Locating the pressure at which AlGa5As4P2 (R3) attains a prescribed volume per atom

The question here is at which pressure the volume per atom of AlGa5As4P2 (R3) reaches 19.94 Å³, within 0.08 Å³, and calculations with PET-OMAD-S+D3(BJ) in UPET are used to answer it. The calculations, however, can be carried out only at the settings 0, 2, 4 and 6 GPa, and the answer must therefore be sought among these values.

The search opens with a run at 0 GPa, which gives 21.18 Å³. It is known that pressure lowers the volume per atom. With the current value too high, this fixes the side on which the search must continue, and the run with 4 GPa returned 20.20 Å³.

A straight line through the last two runs reaches the target at about 5.1 GPa. The nearest available setting is 6 GPa, which gives 19.79 Å³. Although the results for 4 GPa and 6 GPa, which are neighbours among the available settings, bracket 19.94 Å³, neither falls within the tolerance, and the search closes without success. The closer result belongs to 6 GPa, at 19.79 Å³, and a linear interpolation places the target at roughly 5.3 GPa.